Which of 12 crystals of space group Pm that contain nitrogen has a volume per atom of 14.7 Å³, within 0.3 Å³? The volume per atom is calculated with WC in SIESTA, one candidate at a time. For all candidates, the mean atomic mass is known in advance:

| candidate | mean atomic mass (u) |
|---|---|
| Zn3MoN4 | 43.51 |
| Y6ZnSiN8 | 46.18 |
| AlGa2BP2N2 | 33.40 |
| Hf3Ge3N8 | 61.82 |
| Ga3InAs2N2 | 62.73 |
| Al2In2As3N | 65.30 |
| Si3Pb3N8 | 58.42 |
| ZrHfCN | 73.93 |
| HfTi5C3N3 | 41.32 |
| Zr3Si3N8 | 33.57 |
| ZnGa6SiN8 | 38.99 |
| Si3Ge3N8 | 29.59 |

Among crystals of space group Pm that contain nitrogen, a higher mean atomic mass has mostly gone with a larger volume per atom in earlier results, and the search uses this. Zn3MoN4 comes first and gives 12.4 Å³. Below the target. Next is Si3Pb3N8, whose mean atomic mass is higher at 58.42 u, with a result of 13.8 Å³. A straight line through the last two results puts the target at a mean atomic mass of about 68.00 u. Nearest among the rest is Al2In2As3N (65.30 u), which gives 21.5 Å³. A straight line through the last two results gives a target mean atomic mass of about 59.22 u. Hf3Ge3N8, at 61.82 u, is the closest one left and yields 14.3 Å³. Linear estimate: mean atomic mass ≈ 62.01 u. Closest remaining candidate: Ga3InAs2N2, at 62.73 u. Result: 17.8 Å³. No crystal was found. Judging by the results and the search rule, the mean atomic mass should lie between 61.82 u and 62.73 u, yet every remaining candidate falls outside this interval. Closest was Hf3Ge3N8, with 14.3 Å³.